The question here is which of 8 crystals that contain zirconium has a minimum direct gap of 3.694 eV, within 0.050 eV. The minimum direct gap is calculated with PBE+U in VASP 6.6.1, one candidate at a time. We already know the mean atomic mass of every candidate, as the table below shows.

\begin{tabular}{lr}
\hline
candidate & mean atomic mass (u) \\
\hline
SrZr2PbO6 (Pmm2) & 57.33 \\
Mg2ZrSiO6 (R3) & 26.39 \\
BaZr2SnO6 (P4/mmm) & 53.45 \\
Ce3ZrO8 (P4/mmm) & 53.30 \\
PbZrO3 (cubic perovskite) & 69.28 \\
ZrMnO3 (R-3) & 38.83 \\
BaZrAl2O6 (R32) & 37.85 \\
Zr2TiSiO8 (I-4m2) & 32.20 \\
\hline
\end{tabular}

Earlier results for crystals that contain zirconium show that those with a higher mean atomic mass mostly have a smaller minimum direct gap. This guides the choice of the next candidate.

Starting with Ce3ZrO8, we obtain 2.232 eV. The value lies below the target, so the next candidate should have a lower mean atomic mass. We choose Zr2TiSiO8 (32.20 u) and obtain 3.723 eV. That settles the search: this crystal is the one that was looked for.